### Choosing the biaxial strain in the (100) plane that gives Cu3BiS3 (P2_12_12_1) a target density

We want the biaxial strain in the (100) plane that brings the density of Cu3BiS3 (P2_12_12_1) to 6.022 g/cm³, with a tolerance of 0.010 g/cm³. To find it, we run calculations with PBE in VASP 6.6.1 at several settings. For this exercise, a calculation can be done at -3.6, -2.4, -1.2 and 0 %, but not in between or beyond these values.

Our first try is at -3.6 %, and it comes out at 6.183 g/cm³. With the result too high, we use a piece of physics: stretching a crystal usually lowers its density. That puts the next setting at -1.2 %, and the calculation gives 6.028 g/cm³. The result falls within the tolerance, so the search is finished after two runs.